The share of In replaced by Sb required for a chosen lattice parameter c in AlGa2InP4 (Amm2)

We wish to determine the share of In replaced by Sb for which AlGa2InP4 (Amm2) has a lattice parameter c of 3.868 Å, allowing a tolerance of 0.003 Å. Each trial is a calculation with r2SCAN, carried out in VASP 6.6.1. Only the settings 0, 33.3, 66.7 and 100 % may be used for runs. Intermediate values are not accessible.

The calculation at 0 %, our starting point, gives 3.932 Å. The first run was made at the extreme setting, and the value obtained is too high. Only settings on one side remain, so 33.3 % is taken next. It gives 3.905 Å. From a linear estimate based on the last two runs, the target should be reached at about 79 %. The run at 66.7 %, the nearest possible setting, gives 3.885 Å. Drawing a straight line through the two most recent points, we expect the target at roughly 95 %. The closest setting we can use is 100 %. It gives 3.868 Å. The result therefore meets the target within the tolerance. In total, four runs were needed.